The aim is to find the pressure at which the density of CsLaCl4 (R-3m) reaches 3.90 g/cm³, to within 0.03 g/cm³. Calculations with PBEsol in VASP 6.6.1 are used for this. The available settings are limited to 0, 1.5, 3, 4.5 and 6 GPa.

First run: 3.52 g/cm³ at 0 GPa. Current value: too low. As pressure raises the density, the search turns to 1.5 GPa, which returns 3.72 g/cm³. Drawing a straight line through the last two results gives about 2.8 GPa, so the next run is at 3 GPa, the nearest setting. It gives 3.88 g/cm³. This is within the tolerance, so the search ends.